Target: a minimum direct gap of 1.22 eV for Na2Cd3Te4 (P-43m), within 0.01 eV. The pressure is varied in PBE+D3(BJ) runs with SIESTA. The only available settings are 0, 0.5, 1 and 1.5 GPa.

At 1 GPa, the first run gives 1.18 eV.

That is too low, and one run does not show which way to go, so a second run follows at 1.5 GPa: 1.21 eV.

This meets the target of 1.22 eV within tolerance, and no further runs are needed.